We want to find the biaxial strain in the (001) plane at which YCrO3 (Pnma) has a mean nearest-neighbour distance of 2.041 Å, give or take 0.001 Å. To find it, we run PBEsol calculations in Quantum ESPRESSO. The available settings are limited to -1.5, 0, +1.5 and +3 %.

At +1.5 %, the first calculation yields 2.033 Å. Our current value is too low, and stretching a crystal usually moves its atoms apart. The search therefore moves to +3 %, which gives 2.040 Å. The result falls within the tolerance, so the search is finished after two runs.